# Finding the pressure that gives Mg4CuAs3 (P-6m2) a wanted density of states near the Fermi level

Question: what pressure gives Mg4CuAs3 (P-6m2) a density of states near the Fermi level of 0.189 states/eV per atom, within 0.004 states/eV per atom? Runs at several settings with PBE+D3(BJ) in CP2K answer it. These values rest on structures relaxed earlier with PBEsol. The available settings are 0, 2, 4 and 6 GPa. Runs at other values are not possible.

The first run, at 0 GPa, gives 0.178 states/eV per atom. First run: extreme setting, value too low. Only the settings on one side remain, so 2 GPa comes next. Result: 0.188 states/eV per atom. That is close enough to the target 0.189 states/eV per atom, and the search ends after two runs.